We want the volume per atom of Al5As4P (I-4) to be 20.68 Å³, within 0.05 Å³, and vary the biaxial strain in the (001) plane to get there. The calculations use GFN1-xTB in tblite. Possible runs are restricted to the settings -4.5, -3, -1.5 and 0 %.

A first calculation at -1.5 % gives 21.29 Å³. Current value: too high. Because stretching a crystal usually gives it more volume, the search moves toward -3 %. Result: 20.98 Å³. A linear estimate through the two latest runs points to about -4.5 %. Taking the nearest setting, -4.5 %, we obtain 20.65 Å³. With this, the target 20.68 Å³ is met within the tolerance. The search is complete.